This search looks for a band gap of 0.7 eV, within 0.1 eV, among 12 crystals that contain tellurium. Each candidate is calculated in turn, using G0W0@PBE in VASP. The structures used here come from an earlier relaxation with PBE. For all candidates, the mean atomic mass is known in advance:

| candidate | structure | mean atomic mass (u) |
|---|---|---|
| Y2Te2S | P-6m2 | 93.0 |
| TeSe5 | C2 | 87.1 |
| Zn4Te3Se | P3m1 | 90.4 |
| Ba2TeO | R-3m | 104.6 |
| In2Te3 | Imm2 | 122.5 |
| SrLi3InTe4 | P-43m | 81.5 |
| Li2Te | antifluorite | 47.2 |
| WTeO6 | R-3 | 50.9 |
| RbSrLaTeO6 | F-43m | 53.6 |
| Zn2TeSe | R3m | 84.3 |
| SnPbTeS | R3m | 121.4 |
| SrTe | rock salt | 107.6 |

The search relies on a rule for crystals that contain tellurium. From earlier results, those with a higher mean atomic mass mostly show a smaller band gap. We start with SrLi3InTe4. It gives 2.1 eV. Too high. We pick a candidate with a higher mean atomic mass, SrTe (107.6 u). The result is 2.9 eV. SrTe goes the wrong way. The mean atomic mass alone does not decide the result. We continue. With the value too high, In2Te3 is chosen next for its higher mean atomic mass of 122.5 u. Its result is 0.7 eV. This crystal is the match. The search took three runs.